The aim is to find the biaxial strain in the (001) plane at which the density of PbTiO3 (P4mm) equals 7.740 g/cm³ to within 0.010 g/cm³. Calculations were performed with PBEsol in Quantum ESPRESSO 7.5. Within this data set, the setting takes the values -2.4, -1.6, -0.8 and 0 % only.

A first run was made at 0 %. It gives 7.919 g/cm³. A value that is too high at the very end of the range leaves only the settings on one side to be tried, and the search accordingly moved to -0.8 %, where the result was 7.827 g/cm³.

A straight line through the last two runs reaches the target at about -1.56 %. The nearest available setting is -1.6 %, which gives 7.747 g/cm³. The deviation from the target of 7.740 g/cm³ is within the tolerance, and the search ends after three runs.

The complete set of runs, in the order performed, is given in the following table.

| strain (%) | density (g/cm³) |
|---|---|
| 0 | 7.919 |
| -0.8 | 7.827 |
| -1.6 | 7.747 |